At what biaxial strain in the (001) plane does LaSF (P4/nmm) have a band gap of 2.196 eV, within 0.006 eV? Calculations with HSE06 in PySCF answer this. All structures were first relaxed with PBEsol. Of all possible settings, only -0.5, 0, +0.5 and +1 % are covered by calculations.

The search begins at +1 %, with a result of 2.281 eV.
Too high a value at the very first setting, which lies at one end of the range, leaves settings on one side only. Of these, 0 % is tried next and gives 2.195 eV.
That result meets the target of 2.196 eV within the tolerance, so no further runs are needed.